We sought the pressure at which the density of states near the Fermi level of Lu2Sc2Si3 (P-6m2) reaches 0.62 states/eV per atom to within 0.01 states/eV per atom, using PW91 calculations in Quantum ESPRESSO. The structures were not relaxed in this step but had already been optimised with PBEsol. Runs are available at 0, 2, 4, 6 and 8 GPa and at no other settings.

At 0 GPa, the initial run gave a value of 0.78 states/eV per atom.

An extreme setting was used for the first run, and its value exceeded the target. The remaining candidates therefore all lay to one side of it. Moving to 4 GPa gave 0.69 states/eV per atom.

From a linear estimate through the last two runs, the target should be reached at roughly 7.1 GPa. At 8 GPa, the closest accessible setting, the value was 0.62 states/eV per atom.

With this value inside the tolerance, the search was concluded.